# Looking through films with (100) faces for the right electron affinity

In this example we search 12 films with (100) faces for one with an electron affinity of 4.560 eV, within 0.100 eV. Each candidate's electron affinity is calculated in turn with LDA in SIESTA 5.4.2. Note for beginners: the structures were not relaxed with the same method. That step was done beforehand with PBEsol. The table below lists the band gap of each candidate, taken from earlier calculations.

| candidate | crystal structure | film | band gap (eV) |
|---|---|---|---|
| YSc2InN4(100) | I-4m2 | 11.5 Å | 0.957 |
| ScInO3(100) | C2/m | 5.7 Å | 1.871 |
| Si5Sn(100) | I-4m2 | 4.0 Å, H-capped | 1.445 |
| Sn4PbSe5(100) | I4/mmm | 8.5 Å | 0.687 |
| CsHF2(100) | I4/mcm | 12.2 Å | 6.416 |
| Na2CdSnTe4(100) | I-42m | 12.3 Å | 0.717 |
| Zn3Hg2Te5(100) | I-4m2 | 8.8 Å | 1.230 |
| Ag2SnTe3(100) | Imm2 | 4.6 Å | 0.656 |
| In3AsN2(100) | Imm2 | 7.5 Å | 0.635 |
| K2PtH4(100) | I4/mmm | 5.7 Å | 2.951 |
| YScO3(100) | C2/m | 11.6 Å | 3.626 |
| LiMnPO4(100) | I-4 | 4.8 Å | 1.936 |

In earlier results for films with (100) faces, the band gap and the electron affinity mostly move in opposite directions, with a larger band gap going with a smaller electron affinity. This tells us which candidate to pick. First, LiMnPO4(100): the calculation gives 2.881 eV. That falls short of the target, so we choose a candidate with a smaller band gap, namely In3AsN2(100) at 0.635 eV. The calculation gives 4.497 eV. That is close enough to the target of 4.560 eV, so the search ends with this crystal.